# Screening of films with (111) faces for a target ionisation energy

To identify which of 16 films with (111) faces reaches an ionisation energy of 4.8 eV within 0.2 eV, the ionisation energy is calculated candidate by candidate with HSE06 as implemented in VASP. Prior to these calculations, the structures were relaxed with PBE.

As a starting point, the band gap of each candidate, as determined in earlier calculations, is shown below.

| candidate | crystal structure | film | band gap (eV) |
|---|---|---|---|
| Cs2TeCl6(111) | Fm-3m | 6.2 Å | 3.71 |
| Sr3Cl2F4(111) | – | 10 Å, Cl at the surface | 6.79 |
| Cu2O(111) | Pn-3m | 9.9 Å | 1.84 |
| SrH2(111) | – | 10 Å, H at the surface | 2.59 |
| PbF2(111) | fluorite | 3.5 Å | 4.90 |
| Rb2SnBr6(111) | Fm-3m | 6.4 Å | 2.77 |
| Ge(111) | diamond | 10.0 Å, H-capped | 1.02 |
| Rb2TiCl6(111) | Fm-3m | 17.7 Å | 3.55 |
| Si(111) | diamond | 15.8 Å, H-capped | 1.57 |
| MgTe2(111) | Pa-3 | 12.3 Å | 1.38 |
| Ag2O(111) | Pn-3m | 8.3 Å | 1.48 |
| SrF2(111) | – | 10 Å, F at the surface | 8.10 |
| Sr3H2F4(111) | – | 10 Å, H at the surface | 5.35 |
| Sr3H4Cl2(111) | – | 10 Å, Cl at the surface | 3.08 |
| Sr3H4Br2(111) | – | 10 Å, Br at the surface | 3.00 |
| BaF2(111) | fluorite | 10.9 Å | 7.76 |

Earlier results indicate that, within films with (111) faces, the ionisation energy mostly rises with the band gap: those with a larger band gap have a higher ionisation energy. The search was directed on this basis. A value of 6.4 eV is found for the first candidate, Sr3H2F4(111). This result is too high, so a crystal with a smaller band gap is taken next: Rb2SnBr6(111), with a band gap of 2.77 eV. It gives 7.3 eV. Against the expected trend, Rb2SnBr6(111) gives a value further from the target. Evidently the band gap is not the sole factor, and further candidates are examined. To lower the result, a crystal with a smaller band gap is selected: Ge(111) (1.02 eV). Its calculation yields 4.9 eV. The target of 4.8 eV is reached within the tolerance, and the search was completed after three runs with this crystal.